Finding the pressure that gives Ir (fcc) the required mean nearest-neighbour distance

Target: a mean nearest-neighbour distance of 2.6976 Å for Ir (fcc), within 0.0010 Å. Setting varied: pressure. Method: r2SCAN in VASP. Keep in mind that the calculations are available at 0, 4, 8 and 12 GPa and at no other settings.

At 0 GPa, the result is 2.7241 Å.

The current value is too high, and pressure usually brings the atoms closer together. This points to 8 GPa as the next setting. The run gives 2.7059 Å.

Fitting a straight line to the last two runs gives about 11.6 GPa. The nearest available setting, 12 GPa, yields 2.6975 Å.

That meets the target within the tolerance, which ends the search after three runs.